## Search among crystals that contain cadmium for a set band gap

Among 11 crystals that contain cadmium, one with a band gap of 1.3 eV (tolerance 0.1 eV) is sought. The band gap is calculated candidate by candidate using HSE06@PBE in GPAW 26.7.0. The crystal structures were relaxed beforehand with PBE.

The mean atomic mass of each candidate is already known and is listed below.

```
candidate            mean atomic mass (u)
MgCd3O4 (P-43m)                      53.2
CdPb2S3 (P-3m1)                     103.8
Cs2Cd2I3Cl3 (P-4m2)                  97.8
Mg2ZnCdO4 (Amm2)                     36.3
MgCdTeS (P3m1)                       74.1
Zn3Cd3Te4Se2 (P3m1)                 100.1
MgCdSe2 (R3m)                        73.7
MgZn2CdS4 (Pm)                       49.5
Cd5Te3Se2 (Cm)                      110.3
MgZn2CdTe4 (Pm)                      97.2
Cd2P3Cl (C2/c)                       58.9
```

In earlier results for crystals that contain cadmium, those with a higher mean atomic mass have mostly had a smaller band gap. This trend, which holds for crystals that contain cadmium, is used to guide the choice.

MgCd3O4 is tried first and gives 1.7 eV.

This is too high, so a crystal with a higher mean atomic mass is tried next: MgCdSe2, whose mean atomic mass is 73.7 u. It gives 2.1 eV.

MgCdSe2 goes against the expected trend, moving the result away from the target. Other factors besides the mean atomic mass must matter. As the result is too high, the search moves to a higher mean atomic mass, choosing CdPb2S3 (103.8 u). This gives 1.3 eV.

This is the crystal that matches 1.3 eV, so the search finishes here.